### Adjusting pressure to reach a set lattice parameter c for CoNi (P4/mmm)

Calculations with MEAM in LAMMPS serve to determine the pressure at which CoNi (P4/mmm) reaches a lattice parameter c of 3.5320 Å, within 0.0040 Å. Calculations can be carried out only at the following settings: 0, 5, 10 and 15 GPa.

A first run at 10 GPa yields 3.4822 Å.

Because pressure usually shortens the lattice parameters, a value that is too low indicates which side to search next. The choice is 5 GPa, giving 3.5061 Å.

Drawing a straight line through the last two results points to about -0.4 GPa. At 0 GPa, the nearest setting available, the result is 3.5325 Å.

This is within the tolerance of the target, and the search ends.